**Searching among crystals of four elements for a chosen effective hole mass**

The search covers 12 crystals of four elements, with the goal of an effective hole mass of 0.60 mₑ within 0.08 mₑ. One candidate at a time is calculated with PBE, run in CP2K 2026.2.

Earlier calculations provide the band gap for every candidate. These values are collected in the following table.

\begin{tabular}{lr}
\hline
candidate & band gap (eV) \\
\hline
NaYZr2O6 (Amm2) & 3.404 \\
Lu2YAl3O9 (Cmmm) & 3.008 \\
K4MnZnTe4 (I222) & 1.491 \\
TiSi2SnO8 (I-4m2) & 2.477 \\
Y2ScNbO7 (Cm) & 4.180 \\
Y9Sc2InN12 (C2/m) & 0.497 \\
LaLuTa2O8 (P2) & 4.066 \\
Sc2TaNbO8 (Immm) & 2.142 \\
Rb3KNi2O4 (Amm2) & 1.124 \\
CeIn2PbO6 (R32) & 0.416 \\
CdHgTeS (P2) & 0.394 \\
BaZr3Pb2O9 (Amm2) & 3.178 \\
\hline
\end{tabular}

Earlier results for crystals of four elements show that those with a larger band gap mostly have a larger effective hole mass. This trend guides the choice of the next candidate.

The search starts with Sc2TaNbO8. Its calculated effective hole mass is 2.11 mₑ. As the result exceeds the target, we turn to a crystal with a smaller band gap, namely CdHgTeS (0.394 eV), which yields 0.54 mₑ. This is the crystal the search was looking for, so no further candidates need to be checked.